Our target is a density of 6.401 g/cm³ for GeO2 (rutile), with a tolerance of 0.020 g/cm³. The setting we vary is the pressure, and each run uses PBEsol in VASP. In this workflow the setting can take the values 0, 5, 10 and 15 GPa and nothing in between.

A first run at 0 GPa yields 6.144 g/cm³.

The next run uses 10 GPa. It was chosen because the value so far is too low and because pressure raises the density. The result is 6.394 g/cm³. With that, the target is reached within the tolerance and the workflow stops.